# Finding the biaxial strain in the (0001) plane at which Al2PN (R3m) reaches a given mean nearest-neighbour distance

The problem is to find the biaxial strain in the (0001) plane at which the mean nearest-neighbour distance of Al2PN (R3m) reaches 2.027 Å, within 0.001 Å. Calculations with PBE+D3(BJ) in CP2K 2026.2 are used to answer it. Only the settings -1.5, -0.75, 0, +0.75 and +1.5 % may be used for runs. Intermediate values are not accessible.

The first run, at 0 %, gives 2.023 Å. We know from physics that stretching a crystal usually moves its atoms apart. With the present value too low, the appropriate next setting is +0.75 %, and the calculation there gives 2.028 Å. This lies within the tolerance of the target, and the search ends here after two runs.